# Ga3Fe (P4_2/mnm): finding the biaxial strain in the (001) plane that gives a target mean nearest-neighbour distance

At which biaxial strain in the (001) plane does the mean nearest-neighbour distance of Ga3Fe (P4_2/mnm) come to 2.400 Å, within 0.003 Å? We answered this with PBE calculations in VASP 6.6.1. Only -1.5, 0, +1.5 and +3 % are available as settings for the runs.

At 0 %, the result is 2.382 Å. The current result is too low. Because stretching a crystal usually moves its atoms apart, the search moved to +3 %, which gave 2.415 Å. A straight line through the last two runs reaches the target at about +1.6 %. The nearest available setting is +1.5 %, which gives 2.402 Å. This lies within the tolerance, which ends the search after three runs.